Adjusting pressure to reach a set mean nearest-neighbour distance for Zr2TiGeO8 (Cm)

The aim is to find the pressure at which the mean nearest-neighbour distance of Zr2TiGeO8 (Cm) comes to 1.868 Å, within 0.002 Å, using r2SCAN calculations in VASP 6.6.1. Calculations can be carried out only at the following settings: 0, 5, 10, 15 and 20 GPa.

A first run at 0 GPa yields 1.889 Å. So far the result is too high, and pressure usually brings the atoms closer together. This points to 5 GPa as the next setting, which yields 1.877 Å.

Next, a linear estimate through the last two runs gives about 8.7 GPa, so the run is made at 10 GPa, the nearest available. It gives 1.867 Å. The search is complete, since this value is within the tolerance.

Below, each run described above appears in the sequence in which it was performed.

```
pressure (GPa),mean nearest-neighbour distance (Å)
0,1.889
5,1.877
10,1.867
```